Among 13 crystals that contain arsenic, one with a Young's modulus of 255.0 GPa, within 8.0 GPa, is sought. Calculations use PBE in the unnamed plane-wave code, one candidate per run. For each candidate, volume per atom is already available from earlier calculations:

| candidate | structure | volume per atom (Å³) |
|---|---|---|
| NaLiSn4As4 | P2/m | 25.6 |
| Li4Zn4AsP3 | P-43m | 16.3 |
| Al2Ga2Sb3As | Pm | 28.3 |
| CdAs | Pbca | 24.8 |
| Al4AsP3 | I2_12_12_1 | 21.5 |
| AlInBiAs | Pm | 31.1 |
| In4AsPO10 | P1 | 13.5 |
| AlGa2In3As3P3 | P31c | 25.0 |
| In3BAs2P2 | R3m | 24.1 |
| Al2AsP | R3m | 22.1 |
| TaAs | I4_1md | 17.6 |
| AlBAsN | P3m1 | 12.6 |
| Al2Ga2SbAs3 | Pm | 25.1 |

The choice of candidate follows a trend seen in earlier results for crystals that contain arsenic. There, a larger volume per atom mostly comes with a lower Young's modulus. First run: Al2AsP, giving 108.8 GPa. To raise the value, a crystal with a smaller volume per atom is taken: AlBAsN, at 12.6 Å³. Its result is 248.1 GPa. This crystal meets the target of 255.0 GPa within tolerance. The search ends after two runs.